This search looks for the biaxial strain in the (100) plane that brings the mean nearest-neighbour distance of Ti2TaWSi4 (Pmm2) to 2.621 Å, within 0.002 Å, using PBEsol in VASP. The settings open to us are limited to -2, -1, 0, +1 and +2 %.

First run at 0 % gives 2.609 Å. Current result too low, and stretching a crystal usually moves its atoms apart, so the search moves to +2 %. Result: 2.633 Å.

A straight line through the last two runs reaches the target at about +1.0 %. The nearest available setting is +1 %, which gives 2.621 Å. The search ends with this run, as the result lies within the tolerance.

All runs above, in order of execution:

```json
[
  {"strain (%)": 0, "mean nearest-neighbour distance (Å)": 2.609},
  {"strain (%)": 2, "mean nearest-neighbour distance (Å)": 2.633},
  {"strain (%)": 1, "mean nearest-neighbour distance (Å)": 2.621}
]
```